For W2MoSi6 (C222), the biaxial strain in the (001) plane giving an in-plane stress of -2.307 GPa within 0.400 GPa is located with r2SCAN calculations in the unnamed plane-wave code. Computations were restricted to -1, -0.5, +0.5 and +1 %.

Starting at -1 %, the result is -4.724 GPa.

The value so far is too low. Since more stretching needs more tensile stress, the next setting is +0.5 %, which gives 2.176 GPa.

A straight line through the last two runs reaches the target at about -0.47 %. The nearest available setting, -0.5 %, gives -2.295 GPa.

This meets the target within tolerance, which ends the search.